This section describes a search for the strain along [11-20] under uniaxial stress that brings the minimum direct gap of WSeS (P3m1) to 1.014 eV, within 0.009 eV. All runs use PBE+D3(BJ) in GPAW. The set of admissible settings is restricted to -1.5, -0.75, 0, +0.75 and +1.5 %.

The first run, at +1.5 %, gives 0.886 eV. With the first run placed at the limit of the range and its value below the target, the choice of direction is fixed. The workflow proceeds to +0.75 %, for which the result is 0.924 eV.

A straight line through the last two runs reaches the target at about -1.03 %. The nearest available setting is -0.75 %, which gives 1.013 eV. The result matches the target within the tolerance, and the workflow stops after three runs.